Among 12 films with (10-10) faces, we look for an ionisation energy of 5.468 eV, within 0.070 eV. The ionisation energy of each candidate is calculated in turn, with LDA in VASP. Earlier calculations provide the band gap for all candidates, listed here.

| candidate | crystal structure | film | band gap (eV) |
|---|---|---|---|
| RbFeMo2O8(10-10) | P-3m1 | 9.7 Å | 0.6 |
| InSb(10-10) | wurtzite | 15.7 Å | 0.4 |
| GeS2(10-10) | P3_221 | 11.5 Å | 1.8 |
| CdSe(10-10) | – | 11 Å, Se at the surface | 1.1 |
| GeSn(10-10) | wurtzite | 7.4 Å, H-capped | 0.8 |
| Ga3As2P(10-10) | – | 10 Å, P at the surface | 1.1 |
| Mg2ZnO3(10-10) | P-3m1 | 5.1 Å | 1.9 |
| AlInS3(10-10) | P6_3/mmc | 10.2 Å | 0.9 |
| ScAlN2(10-10) | R-3m | 3.5 Å | 1.6 |
| Cd3Se2S(10-10) | – | 11 Å, S at the surface | 1.2 |
| AlP(10-10) | wurtzite | 16.6 Å | 1.7 |
| MgS(10-10) | P6_3mc | 10.3 Å | 2.4 |

We can use what is known about films with (10-10) faces. In earlier results, those with a larger band gap mostly had a higher ionisation energy, and we choose the next candidate accordingly.

We begin with GeSn(10-10), which gives 4.608 eV. Too low. We therefore choose ScAlN2(10-10), with a larger band gap of 1.6 eV, and obtain 4.620 eV. We fell short, so next comes MgS(10-10), whose band gap of 2.4 eV is larger. Its result is 6.256 eV. Fitting a straight line through the last two points, we aim for a band gap of about 2.0 eV. That leads us to Mg2ZnO3(10-10) (1.9 eV), which gives 6.063 eV. To bring the result down, we pick a crystal with a smaller band gap, namely AlP(10-10) at 1.7 eV. The calculation gives 5.817 eV. After five runs, the search ends without a match. The results so far, together with the rule that guided the search, place the wanted crystal at a band gap between 1.6 eV and 1.7 eV, but none of the untried candidates falls in that range. The closest result was that of AlP(10-10), at 5.817 eV.